At what biaxial strain in its plane does the band gap of GeSnSe4 (single layer) reach 0.176 eV, within 0.006 eV? Calculations with LDA in VASP answer this. Only 0, +0.8, +1.6 and +2.4 % are open to calculation.

Start at +2.4 %. This gives 0.298 eV. The value from the first run is too high. That run used an extreme setting, so every remaining setting lies on one side. We try +0.8 % next and get 0.221 eV. A straight line through the last two results points to -0.14 %. The nearest setting we can use is 0 %. It gives 0.178 eV. That is within the tolerance, so no further run is needed. Total: three runs.